The density of states near the Fermi level of FeCo2 (R3m) versus the biaxial strain in the (10-10) plane, and where it meets the target

To find the biaxial strain in the (10-10) plane at which the density of states near the Fermi level of FeCo2 (R3m) comes to 1.046 states/eV per atom (within 0.006 states/eV per atom), I ran PBEsol calculations in VASP. The available runs are at -3, -1.5, 0, +1.5 and +3 %, and computing at any other setting was not possible.

First try: 0 %, which gives 1.005 states/eV per atom.

That is too low, and one run doesn't show which way to go, so the second run is at -3 %. It gives 0.959 states/eV per atom.

Drawing a straight line through the last two points puts the target near +2.7 %. At +3 %, the closest setting available, the result is 1.077 states/eV per atom.

A straight line through the last two runs reaches the target at about +1.4 %. The nearest available setting is +1.5 %, which gives 1.049 states/eV per atom.

Close enough: the result is within tolerance, and four runs were needed in total.

Here are all the runs described above, in the order I made them:

```
strain (%)  DOS within 0.2 eV of the Fermi level (states/eV per atom)
0                                                               1.005
-3                                                              0.959
3                                                               1.077
1.5                                                             1.049
```